Aim of this experiment: find the biaxial strain in the (11-20) plane that brings the volume per atom of Li7NbO6 (R3) to 9.25 Å³ (tolerance 0.02 Å³). Method: PBEsol, as implemented in VASP. For this question, only the settings -1, 0, +1 and +2 % are open to us in the runs.

The first run, at +2 %, gives 9.38 Å³. Known from physics: stretching a crystal usually gives it more volume. With the current value too high, the search moves to 0 % and obtains 9.15 Å³. A straight line through the last two runs reaches the target at about +0.9 %. The nearest available setting is +1 %, which gives 9.26 Å³. The result is within the tolerance, which completes the search. In total we made three runs.